I looked for the biaxial strain in the (0001) plane that gives VBiC2 (P6_3mc) a maximum zone-centre phonon frequency without LO shift of 743.49 cm⁻¹, allowing 2.00 cm⁻¹ either way. The calculations use PBE+D3(BJ) in VASP. The available runs cover -2.4, -1.2, 0, +1.2 and +2.4 % and nothing in between.

The first run, at 0 %, gives 724.60 cm⁻¹.

The value is too low. With a single run I cannot tell the direction, so I make a second run at -2.4 %, which gives 742.59 cm⁻¹.

That is close enough, so no further runs were needed.